Our goal is a crystal with an effective hole mass of 1.63 mₑ, within 0.06 mₑ, among 13 crystals that contain scandium. With revTPSS in VASP, we calculate one candidate at a time until we find one. Before starting, we gather the minimum direct gap of each candidate from earlier calculations in the following table.

```
candidate   structure  minimum direct gap (eV)
LaScAl2O6       P-3m1                      3.9
YSc4In3N8          Pm                      1.0
LaScAl2O6        Imm2                      3.7
Y2ScAlN4        P-42m                      0.8
KScZr2O6         Amm2                      3.9
ScAuO2       P6_3/mmc                      2.1
ScAlGa2O6          R3                      3.8
ScNbO4          P-4m2                      2.2
Sc3Ga3WO12         R3                      3.3
Sc3AlInN5         R3m                      1.7
LaScAl2O6       I-42m                      3.1
KScHf2O6         Amm2                      3.8
ScAgO2       P6_3/mmc                      2.7
```

We can guide the search with a trend seen in earlier results for crystals that contain scandium: where the minimum direct gap is larger, the effective hole mass is mostly larger as well.

1. We begin the search with Y2ScAlN4, obtaining an effective hole mass of 1.34 mₑ.
2. That falls short of the target, so we move to Sc3AlInN5, which has a larger minimum direct gap of 1.7 eV. The calculation gives 0.58 mₑ.
3. The result for Sc3AlInN5 moved away from the target, against the rule of thumb, so the minimum direct gap is not all that counts. We continue the search. Since we are below the target, the next candidate should have a larger minimum direct gap. We choose LaScAl2O6 (Imm2), whose minimum direct gap is 3.7 eV, and get 1.06 mₑ.
4. Because the value is below the target, we look for a larger minimum direct gap and take LaScAl2O6 (P-3m1) (3.9 eV). Its result is 1.64 mₑ.

This crystal is therefore the one we were looking for, and the search ends here.